**Screening crystals with the Heusler structure that contain indium for a target elastic constant C44**

Using GPAW with PBE, we calculate the elastic constant C44 of 9 crystals with the Heusler structure that contain indium, one at a time, until one reaches 19.87 GPa within 2.00 GPa. We start from the mean nearest-neighbour distance of the candidates, as found in earlier calculations.

```
candidate	mean nearest-neighbour distance (Å)
LiIn2Rh	2.8258
Mg2MnIn	2.9585
LiIn2Pt	2.8619
Sr2LaIn	3.6753
Li2LaIn	3.0875
Li2InPb	3.0162
ZnIn2Ag	3.0476
Li2AlIn	2.8342
LiIn2Ir	2.8257
```

We are guided by a trend from earlier results for crystals with the Heusler structure that contain indium: a larger mean nearest-neighbour distance mostly comes with a lower elastic constant C44.

Starting with Li2AlIn, we obtain an elastic constant C44 of 47.74 GPa. The value is above the target. The next candidate should have a larger mean nearest-neighbour distance. Li2LaIn has 3.0875 Å, and it gives 27.15 GPa. To bring the value down, the search moves to a larger mean nearest-neighbour distance and takes Sr2LaIn (3.6753 Å), which gives 18.85 GPa. This is the crystal we were after, which completes the search.